## Searching crystals that contain manganese for a target transverse speed of sound

The task is to find, among 10 crystals that contain manganese, a crystal with a transverse speed of sound of 3.23 km/s, to within 0.05 km/s, calculating one candidate at a time with MACE-MPA-0 in MACE.

The earlier calculations give us the volume per atom of every candidate, as the table shows:

\begin{tabular}{lrr}
\hline
candidate & structure & volume per atom (Å³) \\
\hline
Mn2GaCdNi4 & R-3m & 13.1 \\
Mn2GaCo4Si & R-3m & 11.4 \\
MnCoCuPd & Pmm2 & 13.2 \\
MnCd2Re5Ge4 & Cmmm & 18.0 \\
Mn3Ga2Co6Si & I4/mmm & 11.6 \\
MnMoS3 & P2\_1/m & 17.6 \\
MnAlFe2 & Heusler & 11.6 \\
Cs4MnCoS4 & I222 & 33.2 \\
Mn2Si5 & P4/mmm & 13.6 \\
MnFe4Co3 & Cmm2 & 11.6 \\
\hline
\end{tabular}

Earlier results for crystals that contain manganese show that a larger volume per atom mostly goes with a lower transverse speed of sound, and we use that to pick the next candidate.

Beginning with Mn2Si5, we get a transverse speed of sound of 4.19 km/s.

We're above the target, so we pick MnCd2Re5Ge4, whose volume per atom of 18.0 Å³ is larger. That gives 2.21 km/s.

Drawing a straight line through the last two points, the target should sit near a volume per atom of 15.7 Å³. The closest remaining candidate is MnMoS3, at 17.6 Å³, which gives 2.21 km/s.

We were aiming for 3.23 km/s, and combining everything computed so far with the rule we searched by, the wanted crystal should have a volume per atom between 13.6 Å³ and 17.6 Å³. The trouble is that no untried candidate lies in that range. Across three runs, the closest value was 4.19 km/s, for Mn2Si5.